## Selection of a crystal with a given volume per atom from crystals of three elements

The question is which of 13 crystals of three elements has a volume per atom of 11.997 Å³, within 0.500 Å³. The volume per atom is calculated for one candidate at a time with LDA in the unnamed code.

For each candidate, the mean atomic mass is known beforehand. These values are listed here.

| candidate | structure | mean atomic mass (u) |
|---|---|---|
| NaTaO3 | Amm2 | 50.4 |
| Zr3CN | R3m | 59.9 |
| NiIrSi | half-Heusler | 93.0 |
| In2GeS | R3m | 83.6 |
| NiRuGe2 | Pmc2_1 | 76.3 |
| ZrMoS4 | P-6m2 | 52.6 |
| CaNbO3 | R-3c | 36.2 |
| AlB3As4 | P-6m2 | 44.9 |
| TaVSi4 | P6_222 | 57.4 |
| Si2Sn3C | I-4m2 | 70.7 |
| In4AsP3 | P-43m | 78.4 |
| EuRu4P12 | Im-3 | 54.6 |
| LiMn2O4 | spinel | 25.8 |

Among crystals of three elements, a higher mean atomic mass has mostly been found together with a larger volume per atom in earlier results. The choice of the next candidate was guided by this. First, NiIrSi is tried, giving 13.495 Å³. With the result above the target, In4AsP3 is calculated next, as its mean atomic mass of 78.4 u is lower. This yields 25.355 Å³. The rule of thumb is not followed by In4AsP3, whose result lies further from the target. Other factors than the mean atomic mass must play a part, and the search is continued. Since the value is too high, a lower mean atomic mass is looked for. CaNbO3 (36.2 u) is chosen and gives 11.872 Å³. The target of 11.997 Å³ is met within the tolerance, so this crystal is the one that was looked for.